At which biaxial strain in the (0001) plane does the volume per atom of MoN (NiAs type) equal 10.08 Å³, within 0.02 Å³? Calculations with PBEsol in the unnamed plane-wave code settle it. Only 0, +0.75, +1.5 and +2.25 % can be used. Other settings are not available for runs.

At +1.5 %, the first calculation gives 9.99 Å³. So far the result is too low. Since stretching a crystal usually gives it more volume, the search moves to +2.25 %. That run gives 10.09 Å³. The result meets the target of 10.08 Å³ within the tolerance. The search stops after two runs. Between the runs, interpolation places exactly 10.08 Å³ at roughly +2.175 %.